Calculations with PBEsol in SIESTA 5.4.2 were run to find the biaxial strain in the (0001) plane that brought the net spin moment per atom of Nb6Co7 (R-3m) to 0.118 μB within 0.005 μB. The calculations could be set up at 0, +1, +2 and +3 % and at no other settings.

The search started at 0 %, which gave 0.040 μB.

Since the first run was already at the limit of the range and gave too low a value, the remaining settings all lay in one direction. +1 % was selected next. Result: 0.096 μB.

The change was in the right direction but too small. A run further on, at +2 %, gave 0.118 μB.

The result met the target of 0.118 μB within the tolerance, so no further runs were made.